## Reaching a wanted density in TiW2MoS8 (P3m1): a scan of the strain along [11-20] under uniaxial stress

Using PBE+D3(BJ) in VASP 6.6.1, we search for the strain along [11-20] under uniaxial stress that gives TiW2MoS8 (P3m1) a density of 6.179 g/cm³, within 0.010 g/cm³. At settings other than -3, -1.5, 0, +1.5 and +3 %, no runs could be done.

The first run, at +1.5 %, gives 6.006 g/cm³. Up to this point the value was too low. It is known that stretching a crystal usually lowers its density, so the search moved to 0 % and obtained 6.061 g/cm³. A linear estimate based on the last two runs points to about -3.2 %. We therefore run at -3 %, the closest available setting, and obtain 6.180 g/cm³. The difference from the target is within the tolerance, and the search was complete after three runs.